Our question is which of 11 crystals that contain boron has a density equal to 3.3 g/cm³, within a tolerance of 0.1 g/cm³. We answer it by calculating one candidate at a time, with PET-OMat-S in UPET 0.3.1.

The table below gives the mean atomic mass of each candidate, which is known in advance.

| candidate | mean atomic mass (u) |
|---|---|
| Mn2AlB2 (Cmmm) | 32 |
| NbAlB4 (Pmmm) | 27 |
| Al2B2P3N (P3m1) | 23 |
| Zr2CrB2 (P4/mbm) | 51 |
| Sc2InBN4 (P3m1) | 34 |
| InB4P5 (Cm) | 31 |
| CaZrPt6B (P4mm) | 146 |
| MgAl3B8 (Fmmm) | 16 |
| Al4B4Sb5As3 (P3m1) | 62 |
| Al5B3N8 (Cm) | 17 |
| Sc2BN3 (P-3m1) | 24 |

It helps to know a trend seen in earlier results for crystals that contain boron: a higher mean atomic mass usually comes with a higher density. We rely on this trend when picking candidates. We begin with InB4P5. Its density comes out as 3.7 g/cm³. Because this is too high, the next run is for NbAlB4, a crystal with a lower mean atomic mass (27 u). It yields 5.0 g/cm³. The value for NbAlB4 lies further from the target than before, so the mean atomic mass cannot be the only consideration. We nevertheless continue with the search. Since the value is too high, the next candidate should have a lower mean atomic mass. We take MgAl3B8 (16 u) and find 3.0 g/cm³. The last two results define a straight line, which reaches the target at a mean atomic mass of approximately 18 u. The remaining candidate nearest to this is Al5B3N8, with 17 u, and it gives 3.3 g/cm³. This crystal meets the target within the tolerance, which concludes the search.